## Setting the volume per atom of Mg3Zn2O5 (R-3m) by means of strain along [1-100] under uniaxial stress

This section looks for the strain along [1-100] under uniaxial stress that gives Mg3Zn2O5 (R-3m) a volume per atom of 9.20 Å³, within 0.01 Å³. All runs use rigid-ion Morse in LAMMPS 22 Jul 2025. Calculations are available only at -3, -2, -1 and 0 %.

Run 1 is at −1 % and gives 9.29 Å³. A result that is too high calls for a change of setting. The change is chosen because stretching a crystal usually gives it more volume. −3 % is taken next. It yields 9.20 Å³. The result matches the target of 9.20 Å³ within the tolerance. No further run is needed.